**Target density for Al3AsP2 (P3m1): search over biaxial strain in the (0001) plane**

For Al3AsP2 (P3m1), the biaxial strain in the (0001) plane is varied until the density comes to 2.86 g/cm³ within 0.01 g/cm³. Runs use tblite with GFN1-xTB. Runs are possible only at -3.6, -2.4, -1.2 and 0 %.

At 0 %, the first calculation gives 2.81 g/cm³. With the value too low, the search moves toward -1.2 % because stretching a crystal usually lowers its density. That run gives 2.86 g/cm³. With this result inside the tolerance, the search for 2.86 g/cm³ is complete.